At which number of layers does the band gap of Ga2TeSe (R3m) come to 0.82 eV, within 0.04 eV? Calculations with LDA in VASP are used to answer this. Each structure had first been relaxed with PBE+D3(BJ). Calculations are available only at the following settings: 1, 2, 3 and 4 layers.

The first setting tried is 3 layers, and the value there is 0.49 eV. That falls short of the target, but one point alone does not indicate which way to go. A second run at 4 layers gives 0.29 eV. That moved away from the target, so the search turns to 2 layers, on the opposite side, which gives 0.81 eV. This is within the tolerance, and the search ends after three runs.

The table below lists every run described above, in the order in which it was carried out.

| layers | band gap (eV) |
|---|---|
| 3 | 0.49 |
| 4 | 0.29 |
| 2 | 0.81 |